Aim: to find which of 11 films with (100) faces has an ionisation energy of 4.78 eV, within 0.05 eV. The ionisation energy is calculated with SCAN in VASP 6.6.1, one candidate at a time. The crystal structures had been relaxed beforehand with PBE.

Earlier calculations give the following values of band gap for the candidates.

```
candidate          crystal structure                    film  band gap (eV)
SrHfO3(100)                   I4/mcm                   5.8 Å           4.05
In6BiSb2AsP2(100)                  –  9 Å, Bi at the surface           0.34
Si5Ge(100)                      Imm2         7.8 Å, H-capped           1.46
Li2AgSb(100)                    Cmcm                   4.0 Å           0.35
HfO2(100)                   P4_2/nmc                   9.0 Å           3.54
CsCSN(100)                         –   8 Å, S at the surface           4.64
In2SeS(100)                   Pmn2_1                   8.2 Å           1.55
Si2Sn(100)                     I-4m2         6.2 Å, H-capped           1.20
Si5Ge2C(100)                     I-4                  10.5 Å           0.53
AlB2N3(100)                    I-4m2                   8.2 Å           1.87
LiBeAs(100)                   P4/nmm                   5.6 Å           0.74
```

The choice is guided by earlier results for films with (100) faces: in most of them, a larger band gap is accompanied by a higher ionisation energy.

Candidate 1: Si5Ge(100). Result: 4.93 eV.

Above target. Next: Si2Sn(100), smaller band gap (1.20 eV). Result: 4.81 eV.

The result matches the target of 4.78 eV, so this crystal is the one looked for, found after two runs.